The task is to find the share of Ti replaced by V at which TiB2 (P6/mmm) has an entropy at 298 K of 9.88 J/(K·mol of atoms), within 0.06 J/(K·mol of atoms). Calculations with PBEsol in Quantum ESPRESSO provide the answer. For this task, you pick your runs from 0, 33.3, 66.7 and 100 % and from nothing else.

The search begins at 33.3 %, which gives 9.41 J/(K·mol of atoms).

Too low, and with only one point you cannot tell the direction. The next run, at 100 %, gives 10.23 J/(K·mol of atoms).

A straight line through the two latest points meets the target at roughly 72 %. At 66.7 %, the nearest setting, the result is 9.85 J/(K·mol of atoms).

The value is within the tolerance, and the search ends after three runs.

For reference, the table below repeats each run from this section in the order in which it was performed.

| share replaced (%) | entropy at 298 K (J/(K·mol of atoms)) |
|---|---|
| 33.3 | 9.41 |
| 100 | 10.23 |
| 66.7 | 9.85 |